**A screen of crystals that contain antimony for a chosen mean nearest-neighbour distance**

Among 14 crystals that contain antimony, we look for a mean nearest-neighbour distance of 2.7518 Å within 0.0200 Å. Candidates are run one after another with SevenNet-0 in SevenNet.

Each candidate's mean atomic mass is known beforehand and given below.

| candidate | structure | mean atomic mass (u) |
|---|---|---|
| GaIn3Sb2As2 | P3m1 | 100.9 |
| Al8SbP7 | Cm | 34.7 |
| Sr5Sb2PO12 | P-1 | 45.2 |
| NbSbS4 | Cmmm | 57.2 |
| ScGeSbTe4 | Cccm | 107.1 |
| AlIn2SbAs2 | P3m1 | 88.0 |
| In7Sb2P5 | R3m | 85.9 |
| Mg6SbPN2 | P4/mmm | 32.7 |
| Mn3Cu3Sb2P | P3m1 | 70.0 |
| Al2In2Sb2PN | P3m1 | 71.5 |
| Zr2CuSbO6 | P4/mmm | 46.4 |
| Al3Sb2As | P3m1 | 66.6 |
| In2SbP | R3m | 95.6 |
| In2SbAs | P-4m2 | 106.6 |

The choice is guided by earlier results for crystals that contain antimony: where the mean atomic mass is higher, the mean nearest-neighbour distance is mostly larger as well.

The first candidate is Mn3Cu3Sb2P, with a mean nearest-neighbour distance of 2.4958 Å. Below target, so we choose a higher mean atomic mass. In2SbP (95.6 u) gives 2.6530 Å. Too low. Moving to a higher mean atomic mass, we try In2SbAs (106.6 u) and get 2.7482 Å. The search is therefore over: this crystal meets 2.7518 Å.